Target: a volume per atom of 20.69 Å³ for ZrCd2 (I4/mmm), within 0.04 Å³, set by biaxial strain in the (001) plane. Runs use PBEsol in VASP 6.6.1. Runs can be performed at -3, -1.5, 0, +1.5 and +3 % and at no other setting.

The first run, at 0 %, gives 20.46 Å³. Because stretching a crystal usually gives it more volume, a value that is too low calls for a move to +3 %. That setting gives 20.94 Å³. A linear estimate from the last two runs puts the target near +1.4 %. The closest setting available is +1.5 %, which gives 20.70 Å³. This meets the target within the tolerance, and no further runs are needed.